Finding the strain along [010] under uniaxial stress that gives ZrHf3N4 (C2/m) the wanted uniaxial stress

The goal is a uniaxial stress of -12.20 GPa for ZrHf3N4 (C2/m), with a tolerance of 1.00 GPa, and the setting we vary is the strain along [010] under uniaxial stress. Each run is an r2SCAN calculation in VASP. The set of possible runs is limited to -3, -1.5, +1.5 and +3 %.

The first run, at +3 %, gives 10.48 GPa.

The current value is too high. It is known that more stretching needs more tensile stress. Following that, the next setting is -1.5 %, with a result of -5.72 GPa.

A straight line through the last two results hits the target at roughly -3.3 %. The nearest setting to that is -3 %, which gives -11.81 GPa.

That meets the target of -12.20 GPa within the tolerance. The search took three runs in total.

The runs from the steps above are collected in the table below, in order.

| strain (%) | uniaxial stress (GPa) |
|---|---|
| 3 | 10.48 |
| -1.5 | -5.72 |
| -3 | -11.81 |